For 11 crystals of space group P4/mmm I look for a minimum direct gap of 0.674 eV, allowing 0.070 eV. The minimum direct gap is calculated in GPAW 26.7.0 with LDA, one candidate after another. The structures used here had been relaxed beforehand with PBEsol, not with the method of the calculations themselves. Known beforehand is the mean atomic mass of each candidate. It is listed here.

\begin{tabular}{lr}
\hline
candidate & mean atomic mass (u) \\
\hline
GaPb2SbO6 & 70.2 \\
Ba2NbAlO6 & 49.1 \\
ZrTiPb2O6 & 64.9 \\
BaTiAl2O6 & 33.5 \\
LuBi2ClO4 & 86.5 \\
SrCaSn2O6 & 46.1 \\
Cs2LiBiCl6 & 69.4 \\
CsAgPb2I6 & 141.7 \\
BaZrAl2O6 & 37.9 \\
BaCaTi2O6 & 36.9 \\
BaHfAl2O6 & 46.6 \\
\hline
\end{tabular}

Among crystals of space group P4/mmm, a higher mean atomic mass has mostly gone with a smaller minimum direct gap in earlier results. I let this guide which candidate to try.

1. A first calculation, for Cs2LiBiCl6, gives a minimum direct gap of 1.228 eV.
2. The value exceeds the target. Next comes LuBi2ClO4, with a higher mean atomic mass of 86.5 u, and it gives 1.440 eV.
3. This goes against the rule: LuBi2ClO4 lies further from the target than before. So mean atomic mass alone does not settle the matter, and I continue. Since the result lies above the target, I choose a candidate with a higher mean atomic mass. It is CsAgPb2I6 (141.7 u), and the result is 0.686 eV.

This crystal meets the target of 0.674 eV, so the search ends here.